**Search among crystals that contain indium for a specified mean nearest-neighbour distance**

The aim is to find which of 15 crystals that contain indium has a mean nearest-neighbour distance of 2.830 Å, to within 0.030 Å. The mean nearest-neighbour distance is calculated for one candidate at a time with PW91 in VASP 6.6.1. The candidates, with their previously known mean atomic masses, are these:

```
candidate      structure  mean atomic mass (u)
InN            rock salt                 64.41
ScAl2InN4          P-42m                 33.72
KIn2AgSe4            I-4                 86.56
Mn3InC             Pm-3m                 58.33
InAs            wurtzite                 94.87
ScInN2            P4/mmm                 46.95
GaInAs2           P4/mmm                 83.60
Ga3InO6               R3                 42.00
In2Pt       antifluorite                141.57
In2AsN            Pmn2_1                 79.64
InAlN2              R-3m                 42.45
Nb6AlIn             Pm-3                 87.40
Ga2InAsN2           P3m1                 59.53
InBi           rock salt                161.90
Sc2Al2InN5          Imm2                 32.87
```

Previous results show a tendency, within crystals that contain indium, for a higher mean atomic mass to go with a larger mean nearest-neighbour distance. This informs the order in which candidates are examined. Starting with InAlN2 gives a mean nearest-neighbour distance of 2.157 Å. This is too low, so a crystal with a higher mean atomic mass comes next: Nb6AlIn, whose mean atomic mass is 87.40 u. It gives 2.637 Å. Linear estimate from the last two results: mean atomic mass about 105.47 u. Closest remaining candidate: InAs, at 94.87 u. Result: 2.676 Å. Since the result is below the target, In2Pt is chosen next for its higher mean atomic mass of 141.57 u. Its result is 2.807 Å. The result is within tolerance of the target, which identifies this as the crystal sought.